### Band gap of CdTe (wurtzite) as a function of thickness of a film with (10-10) faces

Target: band gap of CdTe (wurtzite) at 1.374 eV ± 0.040 eV. Variable: thickness of a film with (10-10) faces. Method PBEsol, program CP2K 2026.2. Relaxation was done separately, with r2SCAN. Runs are available only at 4, 7.9, 11.9 and 15.9 Å.

The first calculation, at 4 Å, gives 1.801 eV.
Result of the first run is above the target. That run already sat at the limit of the range, so the search can only move one way. 11.9 Å gives 1.204 eV.
Bracketed by 4 Å and 11.9 Å. Run at 7.9 Å, in between: 1.397 eV.
This is within the tolerance around the target of 1.374 eV, so the search ends here after three runs.